The question now is at which strain along [100] under uniaxial stress the volume per atom of Ba3In2O6 (I4/mmm) reaches 17.461 Å³, to within 0.006 Å³. I answer it with r2SCAN calculations in VASP 6.6.1. I can only run the calculation at -1.5, -0.75, 0, +0.75 and +1.5 %, so I will restrict the search to these settings.

Starting at +1.5 %, I find 17.477 Å³. The value so far is too high. Since stretching a crystal usually gives it more volume, I move to +0.75 %, which gives 17.447 Å³. The search stops here without success. The results for +0.75 % and +1.5 % enclose 17.461 Å³, but both fall outside the tolerance. Of the two, +0.75 % comes closest with 17.447 Å³. A linear estimate between them gives about +1.10 %.